Using PW91 calculations in GPAW, one crystal at a time, we look among 13 crystals that contain gallium for a band gap of 3.127 eV, within 0.070 eV. We start from structures that had already been relaxed with PBEsol.

The mean atomic mass is already known for every candidate and is listed in the table below.

| candidate | mean atomic mass (u) |
|---|---|
| NaLiGa2Te4 (P-42_1m) | 85 |
| AlGaO3 (R-3c) | 29 |
| GaSb (CsCl type) | 96 |
| GaIn3Cu4O8 (P-3m1) | 50 |
| Al2GaAs3 (P3m1) | 58 |
| GaIn2SbAs2 (Imm2) | 95 |
| GaInO3 (R3c) | 47 |
| GaAgTeSe (Cc) | 96 |
| Al4Ga2Sb3AsP2 (Pm) | 62 |
| AlGaInN3 (Cmc2_1) | 42 |
| Ga5InAs6 (Cm) | 76 |
| YGa2InN4 (P3m1) | 50 |
| AlGa4P5 (I-4) | 46 |

Earlier results for crystals that contain gallium show that mean atomic mass and band gap mostly move in opposite directions, so that a higher mean atomic mass tends to go with a smaller value of band gap. We use this to guide the choice among the candidates.

1. First we calculate AlGa4P5 and obtain a band gap of 1.633 eV.
2. The value lies below the target, so the next candidate should have a lower mean atomic mass. We take AlGaO3, with 29 u, and obtain 3.084 eV.

This time we obtain 3.084 eV for AlGaO3, which meets the target after two runs.